We look for a mean nearest-neighbour distance of 1.8155 Å, within 0.0200 Å, among 16 crystals that contain oxygen. One crystal is calculated at a time. The method is PBEsol, and the program is CP2K.

The mean atomic masses of all candidates are known in advance. They are shown below.

<table>
<tr><th>candidate</th><th>structure</th><th>mean atomic mass (u)</th></tr>
<tr><td>TaVO5</td><td>Pm</td><td>44.56</td></tr>
<tr><td>WMo2TeO12</td><td>Imm2</td><td>43.46</td></tr>
<tr><td>ScBiO3</td><td>cubic perovskite</td><td>60.39</td></tr>
<tr><td>Sr2ZrTiO6</td><td>P4mm</td><td>41.03</td></tr>
<tr><td>Cr2MoO9</td><td>Cmmm</td><td>28.66</td></tr>
<tr><td>HfTiSn2O8</td><td>C2/m</td><td>49.31</td></tr>
<tr><td>BaBiO3</td><td>P2_1/c</td><td>78.86</td></tr>
<tr><td>BaSr2O3</td><td>Cmcm</td><td>60.09</td></tr>
<tr><td>NaLaTa2O6</td><td>Fm-3m</td><td>61.98</td></tr>
<tr><td>ScInCu2O4</td><td>P312</td><td>43.86</td></tr>
<tr><td>La5LuO9</td><td>P3m1</td><td>67.57</td></tr>
<tr><td>SiO2</td><td>Ima2</td><td>20.03</td></tr>
<tr><td>Sr2RuO4</td><td>I4/mmm</td><td>48.62</td></tr>
<tr><td>Ti2GePbO6</td><td>P4mm</td><td>47.16</td></tr>
<tr><td>KTaO3</td><td>R-3</td><td>53.61</td></tr>
<tr><td>BaSrO4</td><td>Cmmm</td><td>48.16</td></tr>
</table>

Earlier results for crystals that contain oxygen show a trend. Those with a higher mean atomic mass mostly have a larger mean nearest-neighbour distance. This trend guides the choice of candidates. The first crystal tried is ScBiO3, with a mean nearest-neighbour distance of 2.1903 Å. The last result is too high. A lower mean atomic mass should help, so Sr2ZrTiO6 (41.03 u) is calculated. It gives 2.1124 Å. This is too high. So a crystal with a lower mean atomic mass is next: SiO2, with 20.03 u. It gives 1.6266 Å. The last two results, joined by a straight line, suggest a mean atomic mass of about 28.20 u. Cr2MoO9 is nearest among those left, at 28.66 u. It gives 1.8096 Å. The search is complete after four runs. This crystal meets the target.